The volume per atom of W3MoSi8 (C2/m) as a function of pressure: locating a target value

Our question concerns W3MoSi8 (C2/m): which pressure yields a volume per atom of 13.49 Å³ within 0.03 Å³? We proceed by running PET-OMat-S calculations in UPET. Since calculations could be done at 0, 2.5, 5 and 10 GPa only, the question must be answered among these values.

The first run, at 5 GPa, gives 13.35 Å³. The value so far is too low. Since pressure lowers the volume per atom, the next setting to try is 0 GPa, which gives 13.65 Å³.

From a straight line through the two latest points, the target should lie at roughly 2.7 GPa. A run at 2.5 GPa, the nearest setting to this, yields 13.50 Å³. The result is therefore acceptable and no further runs are needed.

All of the calculations mentioned so far appear below, listed in the order in which they were run.

| pressure (GPa) | volume per atom (Å³) |
|---|---|
| 5 | 13.35 |
| 0 | 13.65 |
| 2.5 | 13.50 |